# Tuning the lattice parameter c of Al3B5N8 (P-6m2) by pressure

At which pressure does the lattice parameter c of Al3B5N8 (P-6m2) reach 25.03 Å, within 0.20 Å? r2SCAN+D3(BJ) calculations in VASP answer this. The answer is limited to the computed settings, which are 0, 2, 4, 6 and 8 GPa.

At 0 GPa, the starting point, the result is 27.53 Å. The current result is too high, and pressure usually shortens the lattice parameters. The search therefore moves to 4 GPa. This gives 25.12 Å. The result lies within the tolerance, and the search stops here.